# Pressure as a control on the mean nearest-neighbour distance of Al2Co (P-3m1)

Our target is a mean nearest-neighbour distance of 2.4391 Å for Al2Co (P-3m1), within 0.0020 Å. We vary the pressure and calculate each setting with EAM in LAMMPS. Here the calculation accepts only a few settings, namely 0, 2, 4 and 8 GPa.

Our first setting is 0 GPa. It gives 2.4520 Å.

The value so far is too high. Since pressure usually brings the atoms closer together, we move to 2 GPa, which gives 2.4398 Å. This is within the tolerance, so the search stops here.